Here the task is to tune the pressure until the density of AlAgTe2 (I-42d) is 5.558 g/cm³, within 0.020 g/cm³. The runs are done with PBEsol in Quantum ESPRESSO. The settings you can choose from are 0, 1.5, 3 and 4.5 GPa, and nothing in between can be run.

The calculation at 0 GPa comes out at 5.397 g/cm³. So far the value is too low. Since pressure raises the density, the next run uses 3 GPa, which gives 5.687 g/cm³.

Drawing a straight line through the last two results, we expect the target at about 1.7 GPa. We run at the closest available setting, 1.5 GPa, and get 5.549 g/cm³. We are within the tolerance now, so the search stops here after three runs.